## Screening crystals of three elements for a target mean nearest-neighbour distance

This brief records a search among 13 crystals of three elements for a mean nearest-neighbour distance of 2.4838 Å (tolerance 0.0300 Å). Each candidate is calculated in turn with VASP 6.6.1 at the optB88-vdW level. For all candidates, the mean atomic mass is available in advance, as follows.

```
candidate                  mean atomic mass (u)
Zr4TiN5 (R-3m)                               48
Sn2SeS (R-3m)                                87
TaNbW2 (C2/c)                               160
SrCuO2 (P4/mmm)                              46
PbTiO3 (cubic perovskite)                    61
V2NiSi6 (Immm)                               37
PbB2C2 (I4/mcm)                              51
GaRh5P (P4/mmm)                              88
Si2Ge3Sn (Imm2)                              65
AgBiO2 (P4mm)                                87
CoPtSi (P6_3/mmc)                            94
InAuSe2 (P3m1)                              117
Ta3W3N4 (P4mm)                              115
```

The selection is guided by a trend seen in earlier results for crystals of three elements: those with a higher mean atomic mass tend to have a larger mean nearest-neighbour distance. For the first candidate, V2NiSi6, the mean nearest-neighbour distance comes out as 2.4150 Å. The value lies below the target. Moving to a higher mean atomic mass, the next choice is Zr4TiN5 (mean atomic mass: 48 u), with the result 2.2560 Å. For Zr4TiN5, the result departs from the target despite the trend, which indicates that factors other than mean atomic mass play a part. The search goes on. Since the value falls short of the target, the next candidate has a higher mean atomic mass. This is Si2Ge3Sn (65 u), which yields 2.4682 Å. Since the value is sufficiently close to the target of 2.4838 Å, this is the crystal that was being looked for. The search required three runs.